This section determines the share of Se replaced by S at which MgSe (NiAs type) has a band gap of 3.480 eV, within 0.050 eV, using HSE06 in VASP 6.6.1. All calculations use structures relaxed beforehand with r2SCAN. Only the following settings are available for the runs: 0, 16.7, 66.7, 83.3 and 100 %.

Starting at 66.7 %, the calculation yields 4.042 eV. One run leaves the direction open, and the value is too high. The second run, at 100 %, gives 4.438 eV. A straight line through the last two runs reaches the target at about 19 %. The nearest available setting is 16.7 %, which gives 3.474 eV. That is close enough to 3.480 eV, so the search stops after three runs.